For Ge4Se3S (Pmm2), the pressure is sought that yields a band gap of 0.418 eV, with a tolerance of 0.030 eV. Answers are obtained from r2SCAN calculations carried out with GPAW. The crystal structures were relaxed beforehand with rev-vdW-DF2. The available runs are restricted to settings of 0, 1.5, 3 and 6 GPa.

The first run, at 6 GPa, gives 0.000 eV. A result that is too low at the outermost setting leaves only one direction open. The subsequent run therefore used 3 GPa, for which the value was 0.285 eV. A linear estimate based on the last two runs places the target near 1.6 GPa. The closest available setting is 1.5 GPa, which yields 0.410 eV. The result agrees with the target of 0.418 eV within the tolerance, which concludes the search.

The table below lists each of the runs discussed, in the order of execution.

| pressure (GPa) | band gap (eV) |
|---|---|
| 6 | 0.000 |
| 3 | 0.285 |
| 1.5 | 0.410 |